Which pressure gives Al4Sb2AsP (Pm) a lattice parameter a of 5.887 Å, to within 0.008 Å? We find out by calculating with CHGNet 0.3.0 in the chgnet package. Here the calculations cover 0, 1.5, 3 and 4.5 GPa and no other settings.

At 0 GPa, our first calculation gives 5.902 Å.

Right now we are too high. Here the physics helps: pressure usually shortens the lattice parameters. That points us to 3 GPa, which gives 5.805 Å.

Now the target sits between the results at 0 GPa and 3 GPa, so we run 1.5 GPa, which lies between them, and get 5.861 Å.

No setting does the job. The neighbours 0 GPa and 1.5 GPa bracket 5.887 Å, but both miss the tolerance. Of the two, 0 GPa gets nearest, with 5.902 Å. Interpolating linearly between them, we would hit 5.887 Å at about 0.5 GPa.

The table below lists every run from above, in the order we ran them.

```
pressure (GPa)  a (Å)
0               5.902
3               5.805
1.5             5.861
```